Among 12 crystals that contain tin, the search looks for a formation energy of -0.8966 eV/atom, within 0.0800 eV/atom. Each candidate is calculated in turn with SevenNet-l3i5 in SevenNet.

The table lists the mean nearest-neighbour distance of every candidate, taken from earlier calculations.

| candidate | mean nearest-neighbour distance (Å) |
|---|---|
| Na6ZnAlSn (C2/m) | 2.97 |
| GeSnO3 (cubic perovskite) | 2.18 |
| GeSn (wurtzite) | 2.66 |
| CuPd5Sn6 (P-3m1) | 2.73 |
| Si2GeSnO8 (P1) | 1.69 |
| SnO2 (Pbcn) | 2.07 |
| TiSnPb2O6 (R3m) | 2.10 |
| ZnCu2SnO4 (P-3m1) | 1.92 |
| TiGe2SnO6 (Pmm2) | 1.98 |
| Sn4PbS5 (I4/mmm) | 2.89 |
| ZrSnS4 (P-4m2) | 2.56 |
| Zr2GeSnO8 (Immm) | 2.00 |

Earlier results for crystals that contain tin show that those with a larger mean nearest-neighbour distance mostly have a higher formation energy. This guides the choice here.

For SnO2, the first candidate, the result is -1.6269 eV/atom.

The result falls short, so the search moves to a larger mean nearest-neighbour distance: ZrSnS4 (2.56 Å) yields -0.7292 eV/atom.

Too high. Next comes GeSnO3, with a smaller mean nearest-neighbour distance of 2.18 Å, giving -0.9206 eV/atom.

This crystal is the one looked for, found after three runs.